Here we search 12 crystals of space group R3m for a shear modulus of 34.9 GPa, to within 4.0 GPa. Each candidate is calculated in turn with PET-MAD-S 1.6, using UPET. The table below shows each candidate's volume per atom, as found in earlier calculations.

```
candidate    volume per atom (Å³)
Al5As4P                    22.429
Cd4Hg3Te6Se                34.429
CdPbP2                     27.176
RbK3ZnP2                   35.181
Al5SbAs3P                  23.649
Al3GaSb3As                 27.675
Ga4InSb4As                 28.870
ZrTi2Nb2N5                 10.557
CaScAgN2                   14.908
NaYTeSe                    28.436
Y2Sc4InN7                  12.405
Al3Cu3Ag                   14.238
```

For crystals of space group R3m, earlier data suggest the volume per atom and the shear modulus mostly move in opposite directions: a larger volume per atom usually means a lower shear modulus. This steers the search. The search opens with NaYTeSe, and the result is 22.6 GPa. Too low, so the next pick has a smaller volume per atom. That is CdPbP2, at 27.176 Å³, and it comes out at 21.3 GPa. Here the rule of thumb fails: CdPbP2 lands further from the target. Volume per atom is clearly only part of the picture. The search continues. Since the value falls short, we turn to Al5SbAs3P, with a smaller volume per atom of 23.649 Å³. The result is 37.6 GPa. This is the crystal we were looking for, found after three runs.